Using MACE-MPA-0 in MACE 0.3.16, we calculated the Young's modulus for one candidate at a time in order to find which of 10 crystals of three elements reaches 200 GPa within 9 GPa.

Earlier calculations provide the volume per atom of each candidate. These are collected in the following table.

| candidate | volume per atom (Å³) |
|---|---|
| TiAlCo (I4mm) | 13.88 |
| Co3Ge2Se2 (R-3m) | 15.05 |
| Ge2N2O (C2/m) | 10.70 |
| Ta3NbO8 (C2/m) | 12.06 |
| NbAg3S4 (P-43m) | 29.01 |
| CdPb3Se4 (C2/m) | 28.43 |
| Na3CuBr4 (P-43m) | 32.67 |
| HfTa2N3 (P-6) | 11.67 |
| Rb2Pd3Te4 (Fddd) | 31.96 |
| Hg3Sb2P4 (P-43m) | 26.60 |

Among crystals of three elements, earlier results show that a larger volume per atom generally goes with a lower Young's modulus. This trend guided the choice of candidates. The first candidate, TiAlCo, gave a Young's modulus of 140 GPa. The result lies below the target. The next candidate, Ge2N2O, has a smaller volume per atom (10.70 Å³) and gave 250 GPa. A straight line through the last two results places the target at a volume per atom of about 12.15 Å³. Of the remaining candidates, Ta3NbO8 (12.06 Å³) comes closest, and it gave 201 GPa. As the value lies within the tolerance, this is the crystal sought, found after three runs.